Goal for B2PN (Cm): find the biaxial strain in the (001) plane at which its in-plane stress reaches 7.26 GPa, within 0.80 GPa. We calculate this with PBEsol in VASP. The available settings are limited to -1.5, -0.75, +0.75 and +1.5 %, and the answer must be sought among these.

The first run, at −1.5 %, gives −8.28 GPa.

−0.75 % is the next setting to try, since the current value is too low and more stretching needs more tensile stress. It comes out at −4.06 GPa.

From a straight line through the two latest results, the target should be near +1.26 %. At +1.5 %, the closest option, the result is 7.47 GPa.

This falls within the tolerance of the target, and the search ends after three runs.